For BaNaCeAsO6 (F-43m), we search for the biaxial strain in the (001) plane at which the mean nearest-neighbour distance equals 2.04 Å within 0.01 Å. All runs use PBEsol in GPAW. Runs are possible at -4.5, -3, -1.5 and 0 %, and at no other setting.

The search begins at 0 %, which gives 2.10 Å. We know that stretching a crystal usually moves its atoms apart. With the current value too high, this points to -1.5 %, which yields 2.08 Å. The last two runs, joined by a straight line, reach the target near -4.5 %. The run at -4.5 %, the nearest setting, returns 2.04 Å. This matches the target 2.04 Å within the tolerance, so no further run is needed. The search uses three runs.